### Which of the crystals with the rock-salt structure meets an effective electron mass target

Target effective electron mass 0.34 mₑ, tolerance 0.01 mₑ, among 8 crystals with the rock-salt structure. Calculations one candidate at a time, PBE in Elk 10.4.9. The structures used here were first relaxed with PBEsol.

Earlier calculations give the following band gap for the candidates.

```
candidate  band gap (eV)
CaS                  2.3
SrTe                 1.7
NaBr                 4.2
RbF                  5.8
MgO                  4.7
NaF                  6.3
NaI                  3.7
NaCl                 5.2
```

For crystals with the rock-salt structure, band gap and effective electron mass have mostly risen together in earlier results: a larger band gap, a larger effective electron mass. Candidates are picked accordingly. First run on CaS: 0.41 mₑ. Since the value is above the target, SrTe follows, with its smaller band gap of 1.7 eV. It gives 0.34 mₑ. The target was 0.34 mₑ, and this crystal meets it. Search stopped after two runs.